Cd (hcp): dependence of the c-axis phonon-limited resistivity at 300 K on strain along [0001] under uniaxial stress

The aim is to find the strain along [0001] under uniaxial stress at which the c-axis phonon-limited resistivity at 300 K of Cd (hcp) equals 23.8 μΩ cm to within 0.5 μΩ cm. Calculations were performed with r2SCAN in the unnamed plane-wave code. Within this data set, the setting takes the values -0.8, 0, +0.8 and +1.6 % only.

The first run, at 0 %, gives 20.4 μΩ cm. As the value is below the target and its dependence on the setting is not yet known, a further run was made at +0.8 %, yielding 23.5 μΩ cm. The deviation from the target of 23.8 μΩ cm is within the tolerance, and the search ends after two runs.